Among 14 elemental crystals, the task is to find one with a quasiparticle mass enhancement of 1.409, within 0.040. Candidates were run with PBEsol+DMFT in w2dynamics 1.1.5 on the bands of Quantum ESPRESSO 7.5, one by one. Structures were relaxed with r2SCAN first, and the properties were then calculated on those fixed structures with a different method. The calculations assume a paramagnet at 600 K.

Earlier calculations give the following values of maximum lasting d-shell moment for the candidates.

```
candidate  structure  max. lasting moment of a d shell (μB)
Ti              Ibam                                  0.155
Co               fcc                                  0.729
Nb               fcc                                  0.152
Cr               bcc                                  0.084
Ti               bcc                                  0.365
Nb             Fd-3m                                  0.119
Pd              R-3m                                  0.142
Rh               fcc                                  0.125
Rh          P6_3/mmc                                  0.142
Mo              Fddd                                  0.033
Pd               fcc                                  0.134
Ni               fcc                                  0.317
Rh               bcc                                  0.294
Ru               fcc                                  0.143
```

Earlier results for elemental crystals show that those with a larger maximum lasting d-shell moment mostly have a larger quasiparticle mass enhancement. This guides the choice of the next candidate. A first calculation for Pd (fcc) yields a quasiparticle mass enhancement of 1.293. Below the target, so the search turns to a larger maximum lasting d-shell moment. For Ti (Ibam), with a maximum lasting d-shell moment of 0.155 μB, the result is 1.207. The result for Ti (Ibam) moved away from the target, against the rule of thumb, so the maximum lasting d-shell moment is not all that matters. The search continues. Since the value is too low, the next candidate should have a larger maximum lasting d-shell moment. That is Rh (bcc), at 0.294 μB, and it yields 1.409. So this is the crystal we were after, and no further candidates need checking.